Calculations with AM05 in SIESTA 5.4.2 are used to track down the biaxial strain in the (001) plane at which the minimum optical phonon frequency of CaF2 (fluorite) comes to 249.5 cm⁻¹, allowing a margin of 2.0 cm⁻¹. Runs are available at 0, +1.5, +3 and +4.5 % and at no other settings.

To begin with, a run at 0 % gives 254.5 cm⁻¹. The search began at the edge of the range, where the result turned out too high. That narrowed the options to settings on one side only, and the following run, with +1.5 %, gives 249.3 cm⁻¹. That falls inside the tolerance, which brings the search to a close.